Which of 13 crystals that contain indium has a band gap of 1.4 eV, within 0.1 eV? The band gap is calculated with optB86b-vdW in VASP, one candidate at a time. Before these calculations, the structures had been relaxed with PBEsol.

Each candidate's mean atomic mass is already available, as the table shows.

| candidate | structure | mean atomic mass (u) |
|---|---|---|
| Al4GaInN6 | Cm | 31.4 |
| GaInO3 | R-3 | 46.5 |
| GaInTeSe | P4mm | 97.8 |
| GaIn3Sb2As2 | P-4m2 | 100.9 |
| Ga2InSbAs2 | P3m1 | 87.6 |
| InS | Pnnm | 73.4 |
| In3BN4 | Pm | 51.4 |
| Al2InAs3 | P3m1 | 65.6 |
| GaInSb2 | R3m | 107.0 |
| Al2InSb3 | P3m1 | 89.0 |
| Al2InP3 | P3m1 | 43.6 |
| GaIn3As2P2 | P-4m2 | 78.2 |
| Ba3In2O6 | I4/mmm | 67.1 |

In crystals that contain indium, as earlier results show, the band gap is mostly smaller where the mean atomic mass is higher. This points to which candidate to take.

We begin with GaInSb2. Its band gap comes out as 0.0 eV.

The value falls short of the target, which points to a crystal with a lower mean atomic mass. Al2InAs3 has 65.6 u, and its calculation gives 0.8 eV.

A linear estimate based on the last two results points to a mean atomic mass of about 34.5 u. We take Al4GaInN6, whose mean atomic mass of 31.4 u is closest among those left, and get 2.4 eV.

The linear estimate from the last two results is a mean atomic mass of about 52.8 u. Of the crystals left, In3BN4, at 51.4 u, is nearest, and it gives 0.2 eV.

From a straight line through the two latest results, we expect the target near a mean atomic mass of 40.5 u. The nearest remaining candidate is Al2InP3, with 43.6 u, which gives 1.4 eV.

Its value matches the target of 1.4 eV within the tolerance, and the search stops after five runs.